The goal is the share of Sc replaced by Al at which YSc4N5 (C2/m) has a lattice parameter b of 3.0230 Å, to within 0.0100 Å. Runs use PET-OMat-S in UPET 0.3.1. Settings available for runs: 0, 25, 50, 75 and 100 %. Intermediate values are not covered.

We start at 100 % and obtain 2.9891 Å.

Since the first run already sat at the end of the range and fell short of the target, only settings on one side are left. Next is 75 %: 3.0528 Å. The search ends without a match. The target of 3.0230 Å falls between the results of the neighbouring settings 75 % and 100 %, and both miss it by more than the tolerance. 75 % comes closest, at 3.0528 Å. Linear interpolation puts the target near 87 %.